Goal: find the pressure that brings the minimum direct gap of Al4In3As4P3 (R3m) to 1.070 eV, give or take 0.020 eV. Method: PBE+D3(BJ), code: SIESTA 5.4.2. Runs are possible only at 0, 1.5, 3 and 4.5 GPa.

Starting point: 0 GPa, which gives 0.959 eV. With the first run at an end of the range and its value too low, there is just one side left to search. Next in line is 3 GPa, giving 1.170 eV. The linear estimate from the two latest results is about 1.6 GPa. At 1.5 GPa, the nearest available setting, the result is 1.068 eV. That is within the tolerance, so the search ends here.